### GeSb2Te4 (I-4m2): choosing the pressure to reach a target change in volume per atom

The target is a change in volume per atom of -1.2 % for GeSb2Te4 (I-4m2), with a tolerance of 0.2 %. We vary the pressure and calculate each setting with MACE-MPA-0 in MACE. We can run the calculation at 0.5, 1, 1.5 and 2 GPa, and at no other setting.

At 1.5 GPa, the first calculation gives -3.5 %. The value is below the target. With only one point we cannot tell the direction, so we try 1 GPa next and get -2.4 %. A linear estimate from the last two runs puts the target near 0.45 GPa. We run at 0.5 GPa, the closest setting available, and get -1.3 %. At 0.5 GPa we obtain -1.3 %, close enough to -1.2 %. That ends the search after three runs.